A search among crystals of space group P4/mmm for a given bulk modulus

The task is to find, among 12 crystals of space group P4/mmm, one with a bulk modulus of 65.9 GPa ± 7.0 GPa. Candidates are calculated one by one with MACE-MPA-0 in MACE. The mean nearest-neighbour distance of each candidate is known from earlier calculations. The table lists it.

```
candidate  mean nearest-neighbour distance (Å)
LiHgO                                   2.1761
ZrTaPC                                  2.4364
InPbO2                                  2.5637
ZrVSiC                                  2.3496
LaAl2BiO6                               2.0614
LaAl2FeO6                               2.0172
GeSiC2                                  2.1285
RbK2AuO                                 2.8833
CsPbBrCl2                               3.1378
WMoO6                                   1.9267
Ba2NbAsO6                               2.2008
Ti3NbN4                                 2.1051
```

Earlier results on crystals of space group P4/mmm give a trend. Where the mean nearest-neighbour distance is larger, the bulk modulus is mostly lower. The choice of candidate follows it.

The search starts with Ti3NbN4, whose bulk modulus is 262.7 GPa. The result is above the target, so a crystal with a larger mean nearest-neighbour distance comes next. This is RbK2AuO, with 2.8833 Å. Its result is 16.2 GPa. The result lies below the target. Next is InPbO2, with a smaller mean nearest-neighbour distance of 2.5637 Å. It gives 69.4 GPa. Its value meets the target of 65.9 GPa. This is the crystal that was looked for.